The runs below seek the biaxial strain in the (0001) plane at which Ge2Sb2Te5 (P-3m1) has a volume per atom of 31.204 Å³, within 0.030 Å³. All of them were carried out with rev-vdW-DF2 in CP2K 2026.2. Because runs are possible only at -1, -0.5, 0, +0.5 and +1 %, any setting outside this list lies beyond what the data set can address.

Starting at 0 %, the value obtained is 31.067 Å³. The result up to here was too low. Given that stretching a crystal usually gives it more volume, the appropriate next setting was +0.5 %, and it gave 31.217 Å³. The result falls within the tolerance around the target 31.204 Å³, which ended the search after two runs. An interpolation between the runs places the setting for exactly 31.204 Å³ at about +0.457 %.